At which pressure does the lattice parameter a of Ga8Se5S3 (P3m1) reach 3.6846 Å, within 0.0020 Å? Calculations with HSE06+D3 in VASP are used to find out. Runs can be done only at 0, 0.5, 1 and 2 GPa, and at no other settings.

We start at 1 GPa, which gives 3.6720 Å. So far the result is too low, and pressure usually shortens the lattice parameters. That points to 0.5 GPa, and the run there gives 3.6848 Å. This is close enough to 3.6846 Å, and the search ends.